The target was a work function of 3.3 eV, within 0.1 eV. The candidates were 11 films that contain zinc. I calculated one at a time, with PBEsol in the unnamed code.

From earlier calculations, the candidates have the following mean nearest-neighbour distances.

```
candidate,crystal structure,film,mean nearest-neighbour distance (Å)
Zn5Ga5Cu3Ag2Ir5(100),–,"10 Å, Ag at the surface",2.58
Zn2Al21Ag5(11-20),–,"10 Å, Zn at the surface",2.72
ZnAl5Pd6(110),–,"10 Å, Zn at the surface",2.51
ZnAlCo4Cu2(001),–,"8 Å, Zn at the surface",2.42
ZnCuAgPt(110),–,"9 Å, Ag at the surface",2.59
Zn3Ga3Au2Hg(10-10),–,"12 Å, Hg at the surface",2.66
Li6ZnAg(10-10),R-3m,3.9 Å,2.64
Th3LaZn2(110),Fmm2,7.3 Å,2.97
Zn2Al7(10-10),P-31m,4.2 Å,2.78
Zr6ZnSb2(10-10),P-62m,19.8 Å,2.82
MgZn2Al3(010),–,"7 Å, Zn at the surface",2.71
```

Among films that contain zinc, a larger mean nearest-neighbour distance mostly goes with a smaller work function. That guides the choice here.

1. The first candidate was Zn2Al21Ag5(11-20). Its work function came out at 4.1 eV.
2. The value was too high, so the next candidate needed a larger mean nearest-neighbour distance. Zr6ZnSb2(10-10) has 2.82 Å. Its result was 3.8 eV.
3. Too high. Next was Th3LaZn2(110), with a larger mean nearest-neighbour distance of 2.97 Å. The result was 3.2 eV.

That matches 3.3 eV within the tolerance. This is the one. It took three runs.